Tuning the minimum direct gap of Zn2CdS3 (P3m1) by strain along [1-100] under uniaxial stress

Goal: a minimum direct gap of 1.843 eV for Zn2CdS3 (P3m1), within 0.007 eV, set by strain along [1-100] under uniaxial stress. All runs are r2SCAN calculations in VASP. Only the following settings are available for runs: -3.6, -2.4, -1.2 and 0 %.

At 0 %, the result is 1.939 eV. The first run already used a setting at the end of the range, and its value came out too high. That leaves only the settings on one side of it, so the next run uses -2.4 %. It gives 1.847 eV. The result lies within the tolerance, and no further runs are needed.